Out of 13 crystals that contain oxygen, which one has a longitudinal speed of sound of 6.6 km/s (within 0.2 km/s)? To find out, we calculated the longitudinal speed of sound for the candidates one after the other, using PBEsol in SIESTA.

Earlier calculations give us the volume per atom of each candidate, listed in the following table.

```
candidate                  volume per atom (Å³)
Ba2TaRuO6 (Fm-3m)                          13.1
SnO2 (rutile)                              12.6
ScInO3 (P6_3/mmc)                          12.9
Au2O (Pn-3m)                               17.4
NaAlO2 (R-3m)                               9.5
SnSiO4 (Cmmm)                              10.1
LiInO2 (R-3m)                              11.1
BiO2 (fluorite)                            13.8
NiO (rock salt)                             8.7
BaNbO3 (cubic perovskite)                  13.6
AlInB2O6 (R-3)                              9.2
CuBiO2 (R-3m)                              17.4
TiO2 (I4_1/amd)                            11.3
```

Our choice was guided by earlier results for crystals that contain oxygen, where those with a larger volume per atom mostly have a lower longitudinal speed of sound. The first candidate is AlInB2O6, and its longitudinal speed of sound comes out as 8.2 km/s. The value is above the target, so we picked TiO2, which has a larger volume per atom (11.3 Å³). Its result is 8.3 km/s. This goes against the rule of thumb: TiO2 takes us further from the target. Clearly the volume per atom does not decide everything, so we continued. Since the value is above the target, BiO2 is chosen for its larger volume per atom of 13.8 Å³. Its result is 4.8 km/s. Following a straight line through the last two points, the target should be at a volume per atom of roughly 12.5 Å³. SnO2 (12.6 Å³) is the closest remaining candidate, and it gives 6.5 km/s. So this is the crystal we were looking for.